## Setting the lattice parameter a of Te (Pm-3m) through the share of Te replaced by Se

At which share of Te replaced by Se does the lattice parameter a of Te (Pm-3m) reach 2.9301 Å, within 0.0200 Å? We answer this with PBEsol calculations in the unnamed code. The available settings are 0, 37.5, 50, 75 and 100 %. No other settings can be run.

The search begins at 37.5 %, which gives 2.9886 Å. Too high. A second run at 75 % is needed to see the trend. It gives 2.8726 Å. From a straight line through the last two points, the target lies at about 56 %. The run at 50 % gives 2.9205 Å. At 50 %, the result of 2.9205 Å lies within tolerance of the target. The search ends here.